### Searching niobium-doped crystals that contain carbon for a target change in volume per atom

Which of these 13 niobium-doped crystals that contain carbon has a change in volume per atom of 0.8 %, within 0.1 %? I calculated the change in volume per atom with PET-MAD-S 1.6 in UPET, one candidate at a time.

For each candidate, the distance to the site's neighbours from earlier calculations is as follows.

```
candidate  crystal structure                      defect  mean distance to neighbours (Å)
Hf2Ti3CN4               R-3m  Nb-doped, cell of 40 atoms                           2.2055
ZrTaC2                  R-3m  Nb-doped, cell of 28 atoms                           2.2705
TiTa3C3                  R3m  Nb-doped, cell of 28 atoms                           2.2534
Hf3TiC4                 C2/m  Nb-doped, cell of 32 atoms                           2.2643
Si4SnC5                 P3m1  Nb-doped, cell of 40 atoms                           2.0324
ZrHf2C2                 R-3m  Nb-doped, cell of 35 atoms                           2.3352
TiSiC2                P6_3mc  Nb-doped, cell of 32 atoms                           2.0329
ZrTa2WC4                Cmmm  Nb-doped, cell of 32 atoms                           2.2371
ZrWCO                    R3m  Nb-doped, cell of 28 atoms                           2.2852
WMo3C4                  Imm2  Nb-doped, cell of 32 atoms                           2.2476
HfTa2C3                 Immm  Nb-doped, cell of 30 atoms                           2.2659
TaVC2                   R-3m  Nb-doped, cell of 28 atoms                           2.2079
HfTiC2                  R-3m  Nb-doped, cell of 28 atoms                           2.2314
```

Earlier results for niobium-doped crystals that contain carbon show that those with a larger distance to the site's neighbours mostly have a smaller change in volume per atom. I used this to guide the choice. The search starts at Nb-doped TiTa3C3, whose change in volume per atom is 0.2 %. Too low. I moved to Nb-doped Hf2Ti3CN4, whose distance to the site's neighbours is smaller at 2.2055 Å, and got 0.5 %. To bring the value up I chose Nb-doped TiSiC2, with a smaller distance to the site's neighbours (2.0329 Å). It gives 0.7 %. That matches the target of 0.8 % within the tolerance, so this crystal is the one, found after three runs.